Runs with r2SCAN in the unnamed code were used to locate the uniaxial strain along z at which the pressure of Ge (diamond) equals 1.9 GPa to within 0.1 GPa. Runs are restricted to the following settings: -3, -2.5, -2, -1.5, -1 and -0.5 %.

A first calculation at -1.5 % returns 1.1 GPa. So far the value is too low. The next setting follows from the fact that stretching a crystal lowers the pressure in it, which points to -2.5 %. Its result is 1.9 GPa. That result is within the tolerance of the target, which ends the search.